## GeO2 (Pbcn): strain normal to the plane controlled by biaxial strain in the (001) plane

This entry determines the biaxial strain in the (001) plane at which the strain normal to the plane of GeO2 (Pbcn) reaches -0.504 %, within 0.100 %, using PBEsol calculations in the unnamed code. Runs exist for -1.5, -0.75, +0.75 and +1.5 % only.

The first run, at +1.5 %, gives -1.029 %. Given that a crystal that is stretched in a plane usually gets thinner across it, and that the present result is too low, the search continues with -0.75 %. The value there is 0.536 %.

The last two runs, joined by a straight line, point to roughly +0.75 %. +0.75 % is the closest setting available and yields -0.520 %. That result meets the target of -0.504 % within the tolerance, so no further runs are needed.